Calculations with PBE in VASP are made for one candidate at a time, to find which of 12 films that contain beryllium has an electron affinity of 3.2 eV within 0.1 eV.

For each candidate, the band gap from earlier calculations is shown in the table.

| candidate | crystal structure | film | band gap (eV) |
|---|---|---|---|
| BeO(100) | P4_2/mnm | 11.6 Å | 5.75 |
| MgBe2Pb2S5(100) | C2/m | 19.3 Å | 0.51 |
| Be3Se2S(11-20) | – | 11 Å, S at the surface | 3.13 |
| Zn2BeHg2Te5(11-20) | R3m | 8.8 Å | 1.14 |
| ZnBeSe2(110) | I-42d | 7.8 Å | 2.66 |
| ZnBeO2(110) | I-42d | 4.6 Å | 2.68 |
| Mg2BeCd2Te5(11-20) | R3m | 6.8 Å | 1.87 |
| BeTe(11-20) | wurtzite | 16.0 Å | 2.18 |
| Be2Cd2TeS3(11-20) | P3m1 | 7.8 Å | 1.64 |
| LiBeAs(100) | P4/nmm | 9.4 Å | 1.06 |
| MgBeO2(11-20) | P3m1 | 9.1 Å | 3.48 |
| ZnBe3TeSe2S(010) | Cm | 3.8 Å | 1.78 |

Earlier results for films that contain beryllium show that a larger band gap mostly goes with a smaller electron affinity. This is used to guide the choice.

The search starts with Mg2BeCd2Te5(11-20), giving 3.6 eV. The value lies above the target. The next candidate, ZnBeSe2(110), has a larger band gap (2.66 eV) and yields 3.2 eV. The crystal sought is thus found after two runs.